Which of 12 crystals that contain strontium has a formation energy of −0.45 eV/atom, within 0.10 eV/atom? We calculate the formation energy one candidate at a time with PBEsol in VASP.

From earlier calculations, the volume per atom is already known for every candidate:

| candidate | structure | volume per atom (Å³) |
|---|---|---|
| SrGa4 | I4/mmm | 20.520 |
| SrHfSb6 | P4/mmm | 26.118 |
| Sr3Ti2SnO9 | P4/mmm | 12.370 |
| Sr2SeSO2 | Cc | 20.908 |
| Sr3HfTiO7 | I4mm | 13.672 |
| Ba2Sr3CdO6 | Pmm2 | 17.439 |
| SrCaPb2O6 | P4/mmm | 14.968 |
| Sr2MgPb2O7 | P-42_1m | 17.257 |
| BaSrMg4 | P6_3mc | 31.397 |
| SrHfO3 | cubic perovskite | 13.743 |
| Ba2SrSO6 | Fm-3m | 13.462 |
| Sr2HfRuO6 | P4/mmm | 12.854 |

Among crystals that contain strontium, a larger volume per atom has mostly gone with a higher formation energy in earlier results. We use that to guide the choice.

1. The search begins with Sr2HfRuO6. Its formation energy is −2.67 eV/atom.
2. Below the target. SrHfSb6 has a larger volume per atom, 26.118 Å³, and gives −0.24 eV/atom.
3. The result is too high, so the next volume per atom should be smaller. SrGa4 has 20.520 Å³. It gives −0.45 eV/atom.

So this is the one, and no further candidates need checking.